### Matching a wanted electron affinity within films with (010) faces

Here 10 films with (010) faces are checked one at a time for an electron affinity of 3.7 eV, to within 0.1 eV, using RPBE in GPAW 26.7.0. Before the calculations, each structure was relaxed with PBE. Here is the band gap of each candidate, from earlier calculations.

| candidate | crystal structure | film | band gap (eV) |
|---|---|---|---|
| SiO2(010) | Cc | 8.8 Å | 1.844 |
| Ge2Sn2Te3Se(010) | Cm | 8.6 Å | 0.740 |
| ZnSiN2(010) | Pna2_1 | 9.5 Å | 2.470 |
| Al2Ga2AsP3(010) | Cm | 3.9 Å | 2.112 |
| Ge3TeSeS(010) | Cm | 6.0 Å | 0.859 |
| Ga3AsP2(010) | Imm2 | 11.8 Å | 1.103 |
| Al5GaAs4P2(010) | Cm | 6.0 Å | 0.366 |
| SnSiO4(010) | Cmmm | 6.5 Å | 1.633 |
| ZrHfO4(010) | Pmmn | 3.6 Å | 3.755 |
| HfO2(010) | P2_1/c | 7.8 Å | 1.773 |

Earlier results for films with (010) faces show that those with a larger band gap mostly have a smaller electron affinity. We use this to choose the next candidate.

For ZrHfO4(010), the first candidate, the calculation gives 2.3 eV.

That is below the target. A crystal with a smaller band gap should help, so ZnSiN2(010) (2.470 eV) is next, giving 3.5 eV.

By a linear estimate, the target needs a band gap of about 2.256 eV. Among the remaining crystals, Al2Ga2AsP3(010) is closest at 2.112 eV. Its result is 3.6 eV.

This crystal meets the target, and we stop.